# Screening crystals that contain vanadium for a given shear modulus

Among 11 crystals that contain vanadium, the search looks for a shear modulus of 79.06 GPa, allowing 4.00 GPa. Each candidate is calculated separately with PET-OMat-S in UPET 0.3.1. The table lists the formation energy of every candidate, taken from earlier calculations.

```
candidate            formation energy (eV/atom)
ScVB2 (P2_1/m)                            -0.52
VCrSi2 (P2_1)                             -0.36
TaVTe4Se4 (P2)                            -0.35
VCrN2 (P4/mmm)                            -0.74
Ti2VN3 (I4/mmm)                           -1.53
HfTaVC3 (P-3m1)                           -0.69
Ti2NbVCr2N6 (P-3m1)                       -1.06
Nb3V2N5 (C2/m)                            -0.95
TaVIr2 (P4/mmm)                           -0.55
V3Al3BiSb2 (C2)                            0.05
VFeGe (P-62m)                             -0.22
```

Earlier results for crystals that contain vanadium show that those with a higher formation energy mostly have a lower shear modulus. This guides the choice of candidates.

First, Ti2VN3 is calculated. Result: 152.09 GPa. The result exceeds the target. Next comes VCrN2, whose formation energy is higher at -0.74 eV/atom. Result: 116.37 GPa. This is too high, so the next candidate has a higher formation energy: VCrSi2, with -0.36 eV/atom. It gives 96.38 GPa. Fitting a straight line to the last two points places the target near a formation energy of -0.03 eV/atom. V3Al3BiSb2, with 0.05 eV/atom, is nearest among those left and yields 76.10 GPa. The target is met by V3Al3BiSb2, at 76.10 GPa, after four runs.